I want to find the strain along [111] under uniaxial stress at which InN (zinc blende) has a density of 6.713 g/cm³, within 0.007 g/cm³. For this, I run PET-OMat-S calculations in UPET. My calculations are restricted to the settings -2, -1, 0, +1 and +2 %, so I cannot evaluate any value in between.

Run 1 is at 0 %. It gives 6.641 g/cm³. The last run left the value too low. Given that stretching a crystal usually lowers its density, the next setting should be −1 %. With it I get 6.678 g/cm³.

A straight line through the last two runs reaches the target at about −1.9 %. The nearest available setting is −2 %, which gives 6.714 g/cm³. With this the target is met, and I close the search after three runs.

The following table records each of the runs above, in the order in which they were made.

| strain (%) | density (g/cm³) |
|---|---|
| 0 | 6.641 |
| −1 | 6.678 |
| −2 | 6.714 |